The lattice parameter c of Nb2VSi5Ge (I4mm) should come to 24.3624 Å, within 0.0200 Å. Runs with PBE in CP2K search for the pressure that gives it. We can run at 0, 3, 6 and 9 GPa only.

Starting at 0 GPa gives 24.5806 Å. Because pressure usually shortens the lattice parameters, a value that is too high points to 6 GPa as the next setting. It gives 24.3507 Å. That is close enough to the target of 24.3624 Å, and the search stops after two runs. Exactly 24.3624 Å would lie at about 5.69 GPa, interpolated between runs.